### Search among crystals of space group Pm that contain sulfur for a specified value of the minimum direct gap

A minimum direct gap of 0.898 eV, within 0.020 eV, is sought among 11 crystals of space group Pm that contain sulfur. For this purpose, the candidates are calculated individually with Quantum ESPRESSO at the LDA level. The crystal structures were relaxed beforehand with rev-vdW-DF2.

The candidates are listed below together with their mean atomic masses, which are known in advance.

| candidate | mean atomic mass (u) |
|---|---|
| Ge4S3O | 50.3 |
| Ge3SnS4 | 58.1 |
| Ge7SnSe6S2 | 72.8 |
| Ge4TeSeS2 | 70.2 |
| WTeS | 114.5 |
| Mo4Se7S | 80.7 |
| GeSnSeS | 75.6 |
| Pb4TeSeS2 | 137.4 |
| Ge4Se3S | 69.9 |
| WMo3Te4S4 | 92.5 |
| Ge4Te2SeS | 82.1 |

Candidates were chosen with reference to earlier results for crystals of space group Pm that contain sulfur, which show that a higher mean atomic mass mostly goes with a smaller minimum direct gap. The calculation for Ge4TeSeS2, chosen as the first candidate, gives 0.654 eV. Since the value is too low, the search moves to a lower mean atomic mass. For Ge4S3O, with 50.3 u, 1.307 eV is obtained. A straight line through the last two results places the target at a mean atomic mass of about 62.8 u. Of the remaining candidates, Ge3SnS4 (58.1 u) comes closest and gives 1.101 eV. From a linear estimate, a mean atomic mass of about 65.8 u is expected to give the target. The calculation is therefore performed for Ge4Se3S (69.9 u), the closest remaining candidate, giving 0.911 eV. This crystal is thus the one sought, and no further candidates were calculated. In total, four runs were made.